Using PBEsol in VASP, we calculate the volume per atom of MgGeAs2 (I-42d) at several settings of the share of As replaced by Sb, looking for the one that gives 31.1 Å³ within 0.3 Å³. Runs are available at 0, 25, 50, 75 and 100 % and at no other settings.

A first calculation at 25 % yields 26.1 Å³. Since the value is too low and one run gives no direction, we probe at 75 %. This gives 29.4 Å³. The last step went the right way but not far enough, so we go further, to 100 %. This gives 31.2 Å³. We are now close enough to the target of 31.1 Å³, and the search is complete after three runs. Interpolated between the runs, the setting for exactly 31.1 Å³ is about 98.6 %.